The target for Zn3SeS2 (P3m1) is a mean nearest-neighbour distance of 2.3607 Å, within 0.0006 Å. The setting to find is the biaxial strain in the (0001) plane, and Stillinger-Weber calculations in LAMMPS are used for it. Keep in mind that runs are restricted to -1, 0, +1 and +2 %.

A first run at +1 % comes out at 2.3682 Å.
So far the result is too high. We know that stretching a crystal usually moves its atoms apart. That points to −1 %, which gives 2.3609 Å.
This meets the target, and we stop.